**Matching a target energy above the bulk within a set of sheets that contain selenium**

A search is made among 15 sheets that contain selenium for an energy above the bulk of 0.51 J/m², within 0.01 J/m². One candidate at a time is calculated, with rVV10 in the unnamed code. Known layer spacing of the candidates, from previous calculations:

```
candidate,form,layer spacing (Å)
WSe2,3 layers,6.60
GeSe,2 layers,5.66
ScSiSe3,2 layers,6.67
PtMoSeS3,3 layers,6.29
PbSeO3,3 layers,4.21
PbAs2Te2Se2,2 layers,13.46
TaMo4Se10,2 layers,6.45
Mo2SeS3,2 layers,6.33
Cd2AsPSe6,4 layers,6.72
Th2SeS5,2 layers,9.36
Zr2Hf3SeS9,2 layers,5.91
TiSnSe4,2 layers,6.18
WMoSe4,2 layers,6.59
Al2Ge2Se5,2 layers,15.99
GaIn5Se6,2 layers,8.34
```

Earlier results for sheets that contain selenium show that those with a larger layer spacing mostly have a lower energy above the bulk. This was used to guide the choice.

1. For Cd2AsPSe6, taken first, the energy above the bulk is 0.37 J/m².
2. Below target, so the next candidate has a smaller layer spacing: PbSeO3 at 4.21 Å, giving 1.02 J/m².
3. From a straight line through the two latest results, a layer spacing of about 6.18 Å is expected to meet the target. TiSnSe4, with 6.18 Å, is nearest among the remaining ones. Result: 0.40 J/m².
4. Linear estimate: a layer spacing of about 5.83 Å. Nearest remaining candidate: Zr2Hf3SeS9, at 5.91 Å. Result: 0.38 J/m².
5. The result for Zr2Hf3SeS9 moved away from the target, against the rule of thumb. So the layer spacing is not all that counts. The search continues. Since the last value falls short of the target, a candidate with a smaller layer spacing is chosen. GeSe (5.66 Å) gives 0.51 J/m².

With this, a crystal matching the target of 0.51 J/m² is identified. The search ends here.